In this example we had 11 films that contain aluminium and wanted to find one with a surface energy of 1.94 J/m², within 0.07 J/m². We calculated the surface energy with PET-OMat-S in UPET, one candidate at a time. Earlier calculations had given us the mean nearest-neighbour distance for each candidate. The table below lists them.

| candidate | crystal structure | film | mean nearest-neighbour distance (Å) |
|---|---|---|---|
| Al6NiPt3(11-20) | P3m1 | 8.3 Å | 2.497 |
| Al2BiAs(11-20) | R3m | 8.6 Å | 2.548 |
| NbAl6W(010) | C2/m | 7.7 Å | 2.668 |
| Al2Cu(10-10) | P-3m1 | 7.4 Å | 2.495 |
| Al3BiSbAs(11-20) | P3m1 | 4.3 Å | 2.563 |
| AlBN2(010) | Cm | 4.1 Å | 1.571 |
| Al9Pt2(001) | P2_1/c | 4.4 Å | 2.481 |
| Hf4Al2CN(11-20) | P-3m1 | 6.4 Å | 2.272 |
| LiAl3(111) | Cu3Au type | 14.0 Å | 2.806 |
| Ti2AlCo4Ag(100) | Cmmm | 6.0 Å | 2.438 |
| AlFeCo2(110) | Heusler | 4.0 Å | 2.382 |

Our choice was guided by earlier results for films that contain aluminium. In those, a larger mean nearest-neighbour distance had mostly come with a lower surface energy.

We started with Al9Pt2(001). Its surface energy was 1.24 J/m².

Since the value was too low, the next candidate needed a smaller mean nearest-neighbour distance. We took Hf4Al2CN(11-20) (2.272 Å), which gave 1.94 J/m².

That was close enough, and we had found the crystal we were after.